Candidates from crystals that contain tantalum with a required elastic constant C11

Among 16 crystals that contain tantalum, one with an elastic constant C11 of 128 GPa (tolerance 10 GPa) is sought. Candidates are calculated one after the other with PET-OMat-S in UPET. For each candidate, the volume per atom is already known from previous calculations. The values are:

```
candidate   structure  volume per atom (Å³)
TaRu3      Cu3Au type                14.790
TaNbN            P3m1                13.729
Zr3TaC4          R-3m                12.529
TaMo2       CdI2 type                16.506
TaCrN2           R-3m                 9.663
TaV2SiC2         P3m1                11.433
Zr2TaN3         P-3m1                11.634
Ta2Al5Rh       P4/mmm                15.953
Ta3V3N4          P4mm                11.138
Ta2Nb3P5        P-6m2                16.104
TaNbVC3          P3m1                10.590
Li2TaPO6           R3                 9.093
TaNbMoC2          R3m                12.548
TaWS8            P422                18.317
TaFe6Si6       P6/mmm                12.043
Ba2ScTaO6      P4/mmm                14.415
```

Since earlier results for crystals that contain tantalum show that a larger volume per atom mostly goes with a lower elastic constant C11, the volume per atom serves as a guide in this search.

For TaMo2, the first crystal calculated, the result is 349 GPa. To bring the value down, we go to a larger volume per atom. The candidate TaWS8, at 18.317 Å³, gives 130 GPa. It matches the target of 128 GPa within the tolerance, and the search stops after two runs.